Searching crystals that contain sodium for a wanted maximum zone-centre phonon frequency without LO shift

Out of 11 crystals that contain sodium, which one has a maximum zone-centre phonon frequency without LO shift of 306.9 cm⁻¹ (within 20.0 cm⁻¹)? To find out, we calculated the maximum zone-centre phonon frequency without LO shift for the candidates one after the other, using LDA in Quantum ESPRESSO. From earlier calculations we already know the volume per atom for every candidate. These values are shown here:

| candidate | structure | volume per atom (Å³) |
|---|---|---|
| Na3LiS4 | P-3m1 | 19.169 |
| NaTaSO2 | P4/mmm | 14.861 |
| NaLi2As | Heusler | 15.409 |
| BaNaZrTaO6 | F-43m | 13.144 |
| Na3ClO | Pm-3m | 16.955 |
| NaBr2F | P4/mmm | 21.825 |
| K3NaS2 | Fd-3m | 27.836 |
| NaAu3S2 | Fd-3m | 19.232 |
| KNaH2 | P4/mmm | 17.073 |
| Na2O | antifluorite | 13.288 |
| Cs2NaYF6 | Fm-3m | 16.896 |

Previous results for crystals that contain sodium suggest that the volume per atom and the maximum zone-centre phonon frequency without LO shift tend to move in opposite directions: a larger volume per atom mostly means a lower maximum zone-centre phonon frequency without LO shift. We let this guide our choice.

We started with BaNaZrTaO6, which gives 899.6 cm⁻¹.

Since this is too high, the next candidate should have a larger volume per atom. We chose NaBr2F (21.825 Å³) and got 292.3 cm⁻¹.

That is close enough, so this is the one.